The share of Si replaced by Ge at which Ni2PdPtSi4 (Pm) has the wanted mean nearest-neighbour distance

The question is which share of Si replaced by Ge gives Ni2PdPtSi4 (Pm) a mean nearest-neighbour distance of 2.342 Å, to within 0.004 Å. I answered it with PET-OMat-S calculations in UPET. Runs are only available at 0, 25, 50, 75 and 100 %.

First run at 25 %, result 2.365 Å.

Too high. With one point the direction is unclear, so a second run at 0 % gives 2.339 Å.

That is within the tolerance, so the search stops here.